# Dependence of the density of Mg3Zn3Cd2O8 (Cm) on pressure

A target density of 5.016 g/cm³ for Mg3Zn3Cd2O8 (Cm), within 0.020 g/cm³, is approached by varying the pressure, with each run computed using PBEsol in VASP 6.6.1. No settings other than 0, 3, 6 and 12 GPa were available for the calculations.

The first run, at 12 GPa, gives 5.439 g/cm³. The value obtained so far was too high. Since pressure raises the density, the search was moved to 3 GPa, where 5.126 g/cm³ was obtained. From a straight line through the two most recent results, the target is expected at about -0.2 GPa. At 0 GPa, the nearest available setting, 5.007 g/cm³ is obtained. The target of 5.016 g/cm³ is thus met within the tolerance, and no further runs were required.